Finding the pressure that gives Cu2AgSb (F-43m) its wanted mean nearest-neighbour distance

Calculations with PBEsol in SIESTA tell us at which pressure the mean nearest-neighbour distance of Cu2AgSb (F-43m) equals 2.7259 Å within 0.0020 Å. The available runs use 0, 2, 4 and 6 GPa, and nothing lies in between.

Starting at 0 GPa, we find 2.7681 Å.
The current result is too high. Since pressure usually brings the atoms closer together, the next run moves to 2 GPa, which gives 2.7515 Å.
A straight line through the last two runs reaches the target at about 5.1 GPa. The nearest available setting is 6 GPa, and it gives 2.7249 Å.
This meets the target of 2.7259 Å within the tolerance, after three runs in total.

All runs from the steps above appear in the table below, in the sequence in which they take place.

```
pressure (GPa)  mean nearest-neighbour distance (Å)
0                                            2.7681
2                                            2.7515
6                                            2.7249
```